### Which of the sheets that contain sulfur reaches a target minimum direct gap

Which of 13 sheets that contain sulfur has a minimum direct gap of 1.8 eV, within 0.1 eV? The minimum direct gap is calculated for one candidate at a time, with PBE+D3(BJ) in Quantum ESPRESSO 7.5.

For each candidate, the mean nearest-neighbour distance is already available from earlier calculations.

| candidate | form | mean nearest-neighbour distance (Å) |
|---|---|---|
| CaBiS2F | single layer | 2.504 |
| Ga2SeS | turned 180°, S over a hollow | 2.408 |
| Bi2Se2S | parallel, Se over Bi | 2.873 |
| Bi2TeSeS | single layer | 2.938 |
| Bi2S3 | single layer | 2.776 |
| InSb2S4Cl | 2 layers | 2.552 |
| GaIn3S4 | single layer | 2.460 |
| In4Se3S | single layer | 2.614 |
| Al2SeS | parallel, Se over a hollow | 2.384 |
| Sb2Te2S | single layer | 2.899 |
| GaTlSeS | single layer | 2.543 |
| GaInS2 | turned 180°, S over S | 2.445 |
| GeSn3S8 | single layer | 2.514 |

Earlier results for sheets that contain sulfur show that those with a larger mean nearest-neighbour distance mostly have a smaller minimum direct gap. This guides the choice of candidates. The search begins with Bi2TeSeS. Its minimum direct gap is 1.1 eV. Too low. A smaller mean nearest-neighbour distance should help, so Bi2S3 (2.776 Å) comes next and yields 1.5 eV. A linear estimate from the last two results places the target near a mean nearest-neighbour distance of 2.654 Å. The closest remaining candidate is In4Se3S (2.614 Å), which yields 1.8 eV. With this result, the search has found its crystal after three runs.